Among 14 crystals of space group Pmm2, a crystal with a shear modulus of 40 GPa, within 5 GPa, is sought. Each candidate is calculated in turn with PET-MAD-S 1.6 using UPET 0.3.1. For each candidate, the volume per atom from previous calculations is given in the table below.

```
candidate    volume per atom (Å³)
GeSn2Pb                     33.88
TaMoN2                      10.43
Zn3CdTeSe2S                 24.72
Ga4As3P                     22.15
Mg3CdTe3Se                  32.24
MgCdHg2Se4                  28.64
HfTi2TaN4                   10.25
GaInBiAs                    30.13
ZrHf2TiN4                   11.34
TiIr4RuW2                   14.70
Al3Ga3AsP5                  20.78
Al5InSb6                    30.37
WMoSiN                      12.76
WMoN2                       10.10
```

Earlier results for crystals of space group Pmm2 show that a larger volume per atom mostly comes with a lower shear modulus. This trend guides the choice of candidates.

For MgCdHg2Se4, the first candidate, the shear modulus comes out as 14 GPa. Too low. Moving to a smaller volume per atom, the next candidate is Zn3CdTeSe2S (24.72 Å³), with a result of 25 GPa. A straight line through the last two results puts the target at a volume per atom of about 19.37 Å³. Of the remaining candidates, Al3Ga3AsP5 comes nearest (20.78 Å³) and gives 47 GPa. From a straight line through the last two results, the target corresponds to a volume per atom of about 22.03 Å³. The nearest candidate left is Ga4As3P, with 22.15 Å³. It gives 42 GPa. At 42 GPa, the result for Ga4As3P meets the target. In total, four runs were made.